For BeGa2O4 (P2_1/m), we seek the biaxial strain in the (001) plane that brings the band gap to 2.35 eV, allowing a deviation of 0.01 eV. The values come from unnamed-code calculations with PBE. Calculations are available at 0, +1.2, +2.4 and +3.6 % and at no other settings.

The search opens with a run at 0 %, which gives 2.62 eV. Too high a value from the first run, made at the end of the available range, leaves only one direction open. The next run therefore uses +1.2 % and gives 2.55 eV. Fitting a straight line to the last two runs gives an estimate of about +4.6 % for the target. With +3.6 % as the nearest available setting, the result is 2.35 eV. Here the result agrees with the target of 2.35 eV to within the tolerance, and the search closes after three runs.